At what thickness of a film with (11-20) faces does the minimum direct gap of ScAlTeC (R3m) come to 0.49 eV, within 0.04 eV? To answer this, we ran calculations with PBEsol in VASP at a sequence of settings. The set of settings we were able to run comprises 3.8, 7.6, 11.4 and 15.2 Å and nothing else.

The search opened with a run at 11.4 Å, which gave 0.68 eV. The result lay too high. To learn which way to move, we ran a second calculation at 7.6 Å, giving 0.85 eV. That step was in the wrong direction, and turning to the other side at 15.2 Å gave 0.52 eV. Since this is within the tolerance, the search was complete.